Using revPBE+D3(BJ) in SIESTA, we search for the biaxial strain in the (10-10) plane at which the density of BeO (wurtzite) lies within 0.01 g/cm³ of 2.93 g/cm³. We are restricted to the settings 0, +0.8, +1.6 and +2.4 %, and no other runs can be performed.

We begin at 0 % and obtain 3.01 g/cm³. At this stage the value is too high. It is known that stretching a crystal usually lowers its density, and so the setting +1.6 % should bring the value closer to the target. The run gives 2.96 g/cm³.

The straight line through the two latest runs meets the target at about +2.56 %. Taking the nearest available setting, +2.4 %, we find 2.92 g/cm³. That is close enough to 2.93 g/cm³ to meet the tolerance, and the search is therefore finished.